Among 12 crystals that contain boron, which one has a maximum zone-centre phonon frequency without LO shift of 536 cm⁻¹, to within 20 cm⁻¹? Each candidate is calculated in turn with PBEsol, using the unnamed code.

The table below lists the mean atomic mass of each candidate, which is already known.

\begin{tabular}{lrr}
\hline
candidate & structure & mean atomic mass (u) \\
\hline
Li2InBS4 & I-4 & 33.5 \\
AlBSb2 & P3m1 & 70.3 \\
Y3ScIn4B4N12 & P3m1 & 40.9 \\
VBO3 & R-3c & 21.9 \\
MoB2 & P6/mmm & 39.2 \\
B4PN3 & P3m1 & 14.5 \\
InAg2BS4 & I-4 & 58.7 \\
Al2GaB3P6 & P3m1 & 28.5 \\
BaScBO3F2 & P-62c & 34.9 \\
B4Sb3As & Amm2 & 60.4 \\
Ta2B & CdI2 type & 124.2 \\
GaBP2 & Ima2 & 35.6 \\
\hline
\end{tabular}

For crystals that contain boron, previous calculations suggest that as the mean atomic mass rises, the maximum zone-centre phonon frequency without LO shift tends to fall. We choose the next candidate on that basis. For VBO3, the first candidate, the calculated maximum zone-centre phonon frequency without LO shift is 1186 cm⁻¹. The result is above the target, so we move to a crystal with a higher mean atomic mass. We choose AlBSb2 (70.3 u), which gives 540 cm⁻¹. As this falls within the tolerance, the search ends with this crystal, after two runs in total.